# Finding the strain along [001] under uniaxial stress that gives SiGe3O8 (C2/m) a chosen volume per atom

For SiGe3O8 (C2/m), the volume per atom is to reach 9.098 Å³, within 0.005 Å³. The strain along [001] under uniaxial stress needed for this is found with LAK calculations in VASP. The calculations cover only the settings -1, 0, +1 and +2 %.

A first run is made at 0 %. The result is 9.030 Å³.

The result so far is too low. Since stretching a crystal usually gives it more volume, the next setting is +2 %. It gives 9.096 Å³. This meets the target of 9.098 Å³ within the tolerance. The search is complete.